The density of GaNi2Sb (Pmn2_1) is to be brought to 8.69 g/cm³, within 0.01 g/cm³, by a suitable choice of strain along [001] under uniaxial stress. The calculations use PBEsol in VASP 6.6.1. Only the settings -1.2, 0, +1.2 and +2.4 % are available for runs.

The first run, at +1.2 %, gives 8.65 g/cm³. Here the value is too low, and stretching a crystal usually lowers its density. This points to 0 % as the next setting, which yields 8.69 g/cm³. At 0 %, the value of 8.69 g/cm³ meets the target of 8.69 g/cm³, after two runs.